This page records a search for the biaxial strain in the (001) plane that brings the band gap of WTeS (Pm) to 0.655 eV (tolerance 0.020 eV), using rev-vdW-DF2 in VASP. I have -1, 0, +1 and +2 % to choose from when setting up runs, and nothing in between.

At +2 % the result is 0.222 eV. The next run uses +1 % and gives 0.387 eV. I chose it because the first run, made at the extreme setting, gave a result that was too low, so only settings on one side were left. Drawing a straight line through the last two results puts the target near -0.6 %. So next is -1 %, giving 0.644 eV. This lies within the tolerance, which ends the search after three runs.